The search covers 9 films that contain selenium and seeks a surface energy of 0.30 J/m², within 0.01 J/m². The surface energy of each candidate is calculated separately with AM05 in SIESTA 5.4.2. The table below lists the mean nearest-neighbour distance of every candidate, taken from earlier calculations.

```
candidate         crystal structure   film  mean nearest-neighbour distance (Å)
ZnCd2SeS2(11-20)               P3m1  8.3 Å                               2.4198
Cd2SeS(11-20)                   R3m  8.4 Å                               2.5309
Zn5TeSe2S2(100)               I-4m2  6.1 Å                               2.3925
MgCd2HgSe4(010)                  Cm  4.3 Å                               2.5781
MgZnSe2(11-20)                 P3m1  8.2 Å                               2.4716
CdHgTeSe(11-20)                 R3m  6.7 Å                               2.6690
SrMgTeSe(11-20)                 R3m  8.7 Å                               2.7591
Na4SeS(101)                  P4/mmm  3.8 Å                               2.8428
Cd3TeSeS(010)                    Cm  8.7 Å                               2.5783
```

Among films that contain selenium, a larger mean nearest-neighbour distance mostly goes with a smaller value of surface energy, according to earlier results. The search makes use of this.

The search starts with MgZnSe2(11-20), whose surface energy comes out as 0.36 J/m². This result is too high, so the next candidate has a larger mean nearest-neighbour distance: MgCd2HgSe4(010), with 2.5781 Å. It gives 0.26 J/m². From a linear estimate, the target corresponds to a mean nearest-neighbour distance of about 2.5355 Å. The search continues with Cd2SeS(11-20), whose mean nearest-neighbour distance of 2.5309 Å is nearest, and obtains 0.33 J/m². The search ends without a match. According to the results obtained and the rule guiding the search, the wanted crystal should have a mean nearest-neighbour distance between 2.5309 Å and 2.5781 Å, yet no candidate still untried falls in this range. The nearest value, 0.33 J/m², belongs to Cd2SeS(11-20).